At which strain along [0001] under uniaxial stress does the minimum direct gap of Al4InP5 (R3m) reach 1.91 eV, within 0.01 eV? Calculations with PBE in Quantum ESPRESSO are used to answer this. Calculations are available at -3, -2, -1 and 0 % and at no other settings.

The search opens with a run at 0 %, which gives 1.94 eV. The first run was placed at one end of the range of settings, and its result came out too high. Only settings on one side are left to try, so the search moves to −1 %, which gives 1.91 eV. With this result inside the tolerance, the search stops here, having taken two runs.